The target is a mean nearest-neighbour distance of 2.6965 Å for AlSb (zinc blende), within 0.0020 Å. The setting to vary is biaxial strain in the (110) plane. Each run uses PET-MAD-S 1.6 in UPET. The settings at which a calculation may be performed are restricted to -1.5, 0, +1.5 and +3 %.

A first calculation at 0 % gives 2.6775 Å.

So far the result was too low. It is known that stretching a crystal usually moves its atoms apart. That pointed to +1.5 % as the next setting. The run gave 2.6862 Å.

A linear estimate from the last two runs points to about +3.3 %. The run at +3 % is the nearest possible. Its value is 2.6962 Å.

The value is close enough to the target. No further runs are needed.